Goal: a density of 4.04 g/cm³ (tolerance 0.01 g/cm³) for KNiF3 (cubic perovskite), by adjusting the biaxial strain in the (001) plane. Method: r2SCAN in VASP. The available settings are limited to -1.5, -0.75, 0, +0.75 and +1.5 %, and I have no runs at any other value.

The first run, at +1.5 %, gave 3.95 g/cm³. The value so far is too low. Since stretching a crystal usually lowers its density, I moved to +0.75 %, which gave 3.99 g/cm³.

From a straight line through the last two runs I expected the target near -0.19 %. The run at 0 %, the nearest setting, gave 4.03 g/cm³. The result lies within the tolerance of the target, so no further runs are needed.